Tuning the minimum direct gap of LiI (rock salt) by pressure

At which pressure does the minimum direct gap of LiI (rock salt) come to 6.403 eV, within 0.020 eV? Calculations with G0W0@PBE in ABINIT answer this. The crystal structures were relaxed with r2SCAN before these calculations. Runs are available only at the following settings: 0, 1, 2 and 3 GPa.

The search starts at 0 GPa, which gives 5.958 eV. A first run at the edge of the range gave too low a value. There is nothing further out to try, so the search moves inward to 1 GPa, which yields 6.117 eV. A linear estimate from the last two runs points to about 2.8 GPa. The run is made at 3 GPa, the nearest available setting, and yields 6.409 eV. The run at 3 GPa, with 6.409 eV, meets the target. The search needed three runs.